**Progress on matching a set minimum direct gap among crystals that contain aluminium**

Which of 11 crystals that contain aluminium has a minimum direct gap of 0.5 eV, within 0.1 eV? To answer this, we calculated the minimum direct gap of the candidates one at a time, with WC in GPAW 26.7.0. The structures used here were relaxed beforehand with PBEsol.

The table below gives the mean atomic mass of each candidate, which was known before the search began.

| candidate | structure | mean atomic mass (u) |
|---|---|---|
| Al2BiSb | R3m | 96.18 |
| Al2GaSbP2 | P3m1 | 51.23 |
| Al2B2PN3 | Pm | 18.57 |
| Al3InAs3P | Cm | 56.44 |
| AlGaInP3 | P3m1 | 50.74 |
| AlGa3P4 | Amm2 | 45.01 |
| Y2ScAlO6 | R-3 | 34.57 |
| AlIn2Sb3 | I-4m2 | 103.65 |
| AlGa5P6 | R3 | 46.79 |
| Al2GaN3 | P3m1 | 27.62 |
| YScAl2N4 | C2/m | 30.48 |

Since earlier work on crystals that contain aluminium found that a higher mean atomic mass usually accompanies a smaller minimum direct gap, the candidates were chosen with this in mind.

For AlIn2Sb3, the first candidate, the minimum direct gap turned out to be 0.2 eV. Since the value lay below the target, the next candidate was Al2BiSb, which has a lower mean atomic mass of 96.18 u, and its calculation returned 0.5 eV. The calculation for Al2BiSb gave 0.5 eV, which satisfies the target of 0.5 eV. In total the search took two runs.